Find the pressure for which the minimum direct gap of BN (P6_3/mmc) equals 4.82 eV, within 0.02 eV. The calculations use HSE06@PBE and run in GPAW. The atomic positions and cells had already been relaxed with r2SCAN+rVV10. Only the following settings can be computed: 0, 1, 2 and 3 GPa.

The first run is at 0 GPa. It gives 4.86 eV.
Step 2. The value from the first run is too high. That run used an end setting, so all remaining settings lie on one side of it. We take 2 GPa next. The result is 4.66 eV.
The results at 0 GPa and 2 GPa lie on either side of the target. We try 1 GPa, which lies between them. The result is 4.74 eV.
The answer is that no available setting works. The target 4.82 eV lies between the results of the neighbours 0 GPa and 1 GPa, and both are outside the tolerance. The closest is 0 GPa, giving 4.86 eV. A straight line through the two results reaches the target near 0.3 GPa.